This entry looks for the strain along [111] under uniaxial stress at which AlN (zinc blende) has a birefringence of 0.007, within 0.001. The runs use PBE in ABINIT. The settings that can be computed are -0.75, 0, +0.75 and +1.5 %.

Starting at 0 % gives a value of 0.000. Too low. A single run cannot show the direction, so -0.75 % is tried next. It gives -0.005. A linear estimate from the last two runs puts the target near +1.05 %. The run is made at +0.75 %, the closest available setting. The result is 0.007. This is within the tolerance of the target. The search ends.